At which pressure does the density of NbMoN2 (P3m1) reach 7.393 g/cm³, within 0.030 g/cm³? Calculations with PET-MAD-S 1.6 in UPET 0.3.1 answer this. We can run at 0, 4, 8 and 12 GPa and at no other setting.

First result: 7.559 g/cm³, at 12 GPa. With the value too high and given that pressure raises the density, the search continues at 8 GPa: 7.439 g/cm³. Continuing in the same direction to 4 GPa gives 7.313 g/cm³, since the last step was not enough. No setting meets the target. 4 GPa and 8 GPa are neighbouring settings whose results bracket 7.393 g/cm³, but neither is within tolerance. The closest is 8 GPa, with 7.439 g/cm³, and a straight line between the two reaches the target at about 6.5 GPa.